**Tuning the volume per atom of CuBSe2 (I-42d) by strain along [110] under uniaxial stress**

We want to find the strain along [110] under uniaxial stress at which the volume per atom of CuBSe2 (I-42d) reaches 16.83 Å³, within 0.02 Å³. To answer this, we run calculations with MS-PBEl in VASP. Only the settings -3, -1.5, 0, +1.5 and +3 % are open to us for calculations.

We begin with a run at 0 %, which gives 16.94 Å³.

The current value is too high, and stretching a crystal usually gives it more volume. The next setting is therefore -1.5 %. It returns 16.82 Å³.

This lies within the tolerance of the target, so the search ends after two runs.

Interpolation between the runs places the exact value of 16.83 Å³ at about -1.38 %.